A formation energy of -2.351 eV/atom, within 0.100 eV/atom, is sought among 13 crystals that contain aluminium. Candidates are calculated one after another with PBEsol in VASP. The table lists the candidates with their volume per atom. The values come from earlier calculations.

\begin{tabular}{lr}
\hline
candidate & volume per atom (Å³) \\
\hline
AlSb2AsP2 (P3m1) & 27.913 \\
TiNbAl5Cu (P4/mmm) & 15.336 \\
NbAlO4 (P-4m2) & 9.726 \\
LuMgAl3In3 (P-4m2) & 20.503 \\
Al2In2As3P (Pmm2) & 24.697 \\
Al2CuAg (P-3m1) & 16.595 \\
AlCu2Se2 (I4/mmm) & 17.208 \\
ScAlIn2O6 (R-3) & 11.212 \\
Al2In5As6N (Imm2) & 24.479 \\
TiAlCo8W2 (P3m1) & 11.568 \\
ScAlIn2O6 (Cm) & 11.834 \\
Al3GaB2N6 (P1) & 8.856 \\
AlGa2In2SbAs4 (Cm) & 25.987 \\
\hline
\end{tabular}

The search was guided by earlier results for crystals that contain aluminium. In these, the formation energy is mostly higher where the volume per atom is larger. Al2In5As6N is calculated first. Its formation energy comes out as -0.158 eV/atom. The result is above the target. So the next candidate has a smaller volume per atom: ScAlIn2O6 (R-3), at 11.212 Å³. It gives -2.439 eV/atom. The crystal meets the condition. The search took two runs.